## Density of Si2GeC5 (Cm) as a function of strain along [100] under uniaxial stress

The task is to locate the strain along [100] under uniaxial stress for which the density of Si2GeC5 (Cm) equals 3.91 g/cm³, with a tolerance of 0.01 g/cm³. All runs use GFN1-xTB in tblite 0.8.0. Runs can be carried out at -2, -1, 0, +1 and +2 %, and at no other settings.

For the first run, at 0 %, the value obtained is 3.96 g/cm³.

Given that stretching a crystal usually lowers its density, and that the present value is too high, the setting +1 % follows. Its result is 3.94 g/cm³.

Drawing a straight line through the two most recent results puts the target near +2.5 %. The closest setting that can be used, +2 %, yields 3.91 g/cm³.

With this value inside the tolerance, no further runs are needed.